In this example, runs with PBEsol in the unnamed plane-wave code are made at different settings of uniaxial strain along x until the energy above the undeformed crystal of SnO2 (rutile) lies within 0.4 meV/atom of 7.4 meV/atom. Calculations are available only at the following settings: +0.6, +1.2, +1.8, +2.4 and +3 %.

Starting at +2.4 %, the calculation gives 4.8 meV/atom.

The value so far is too low. Since the energy rises as the crystal is deformed further, the next setting is +3 %, which gives 7.5 meV/atom. The target is reached within the tolerance after two runs, and the search ends here.